Screening of crystals that contain sulfur for a given bulk modulus

Candidates are taken from 8 crystals that contain sulfur and calculated one by one with the unnamed code at the rVV10 level, until one has a bulk modulus within 1.0 GPa of 11.1 GPa.

The table lists the formation energy of every candidate, taken from earlier calculations.

```
candidate,formation energy (eV/atom)
Hf2Sn2SeS7 (P3m1),-1.0627
AsH5C4SO4 (P-1),-0.4302
Sn4TeS7 (P3m1),-0.4226
Zr3SiS8 (P-3m1),-1.3446
PH5C4SO4 (P-1),-0.4520
H5C4SNO4 (P-1),-0.5302
ZrSi3S8 (P-3m1),-0.7733
Zr2Sn2SeS7 (P3m1),-1.0688
```

The choice of the next candidate follows a trend seen in earlier results for crystals that contain sulfur: a higher formation energy mostly comes with a lower bulk modulus.

The search starts with H5C4SNO4, which gives 13.9 GPa.

This is too high, so a crystal with a higher formation energy is next: PH5C4SO4, with -0.4520 eV/atom. It gives 11.5 GPa.

The result matches 11.1 GPa, so this crystal is the one sought. The search ends after two runs.